# Finding the share of Si replaced by Ge that gives SiS2 (P3_221) a chosen lattice parameter c

For SiS2 (P3_221), which share of Si replaced by Ge gives a lattice parameter c of 6.7785 Å, within 0.0060 Å? We answer this with calculations in GPAW, using PBEsol. The choice of settings is limited to 0, 33.3, 66.7 and 100 %, and no further values can be calculated.

The first run, at 0 %, gives 6.7652 Å. With the first run already at an end of the range and its value too low, there was just one direction left to go. Moving that way to 33.3 % gave 6.7954 Å. The target of 6.7785 Å lies between the results for 0 % and 33.3 %, which are neighbouring settings, yet neither result falls within the tolerance. The closer of the two is 0 %, with 6.7652 Å. A straight line between the two results reaches the target at about 15 %.